### Selection among crystals of three elements by band gap

Objective: identify which of 9 crystals of three elements has a band gap of 3.735 eV, within 0.050 eV. The band gap is calculated with SCAN in GPAW 26.7.0, one candidate at a time. Structural relaxation was done separately, with PBE+D3(BJ), prior to these calculations. The mean atomic mass of each candidate is already known and is listed below.

\begin{tabular}{lrr}
\hline
candidate & structure & mean atomic mass (u) \\
\hline
LiH2N & Pccn & 5.7 \\
WPCl & P-6m2 & 83.4 \\
Ga2SeS & P-6m2 & 62.6 \\
Sb2Te2Se & R-3m & 115.5 \\
MoSeS & R3m & 69.0 \\
W2SeS3 & P3m1 & 90.5 \\
Hf4SeS7 & Pm & 84.8 \\
Sn3SeS5 & P3m1 & 66.2 \\
TaBiTe4 & P-6m2 & 150.1 \\
\hline
\end{tabular}

For crystals of three elements, earlier results show that those with a higher mean atomic mass mostly have a smaller band gap. The next candidate is chosen on this basis.

The search starts with MoSeS, which gives 0.775 eV. The last value is too low. Moving to a lower mean atomic mass, the next candidate is LiH2N, with 5.7 u. It gives 3.759 eV. This crystal satisfies the requirement, so no further candidates are checked. Total: two runs.